### Selecting from crystals that contain palladium by density

Using EAM in LAMMPS, we calculate the density of 13 crystals that contain palladium one after the other until one reaches 11.3 g/cm³ within 0.2 g/cm³. For every candidate the mean atomic mass is already known. The table gives it.

| candidate | structure | mean atomic mass (u) |
|---|---|---|
| Ni2PdPt2 | Cm | 122.79 |
| Co3Pd4 | C2/m | 86.07 |
| AuPd3 | Cmmm | 129.06 |
| Fe2CoPd | P2/m | 69.26 |
| Fe2PdPt | C2/m | 103.30 |
| Ni3Pd | Cu3Au type | 70.62 |
| Co4PdPt3 | Pmmm | 115.92 |
| Al2Pd | antifluorite | 53.46 |
| Cu7Pd | Pmm2 | 68.91 |
| Fe3Pd | Fm-3m | 68.49 |
| Co3Ni4Pd8Pt | R3m | 91.13 |
| Ni3Pd2Pt3 | P4mm | 121.77 |
| Ni3Pd | I4/mmm | 70.62 |

Earlier calculations on crystals that contain palladium reveal a trend: the crystals with a higher mean atomic mass mostly show a higher density as well. The search follows this trend.

The first candidate is Ni2PdPt2, and its density comes out as 15.5 g/cm³. Too high a value calls for a lower mean atomic mass. With 86.07 u, Co3Pd4 fits, and its calculation yields 10.7 g/cm³. A straight line through the last two results puts the target at a mean atomic mass of about 90.66 u. Among the remaining candidates, Co3Ni4Pd8Pt comes nearest (91.13 u), and it gives 11.3 g/cm³. This crystal matches the target 11.3 g/cm³ and ends the search after three runs.